For CdSnBi2 (I-42d), the share of Bi replaced by Sb is sought at which the transverse speed of sound equals 1.72 km/s within 0.01 km/s. The search uses PET-MAD-S 1.6 as implemented in UPET. It should be borne in mind that the workflow permits runs at 0, 25, 50 and 75 % alone.

The first run, at 50 %, gives 1.62 km/s. Too low so far. A second run, needed to establish the direction, is made at 75 % and returns 1.72 km/s. This is within tolerance of the target, so the search ends here.